Using GPAW with PBE, several runs were made to find the biaxial strain in the (0001) plane at which CrCuAsI (R3m) has a density of states near the Fermi level of 0.26 states/eV per atom, allowing a difference of 0.01 states/eV per atom. It should be kept in mind that runs are possible only at 0, +1, +2 and +3 %.

The value at 0 %, the first setting tried, is 0.19 states/eV per atom.

Since the first result was too low and it came from the setting at the very end of the range, the search had to move in the only direction left. This led to +2 %, which gave 0.26 states/eV per atom. Since this lies within the tolerance, no further runs are needed.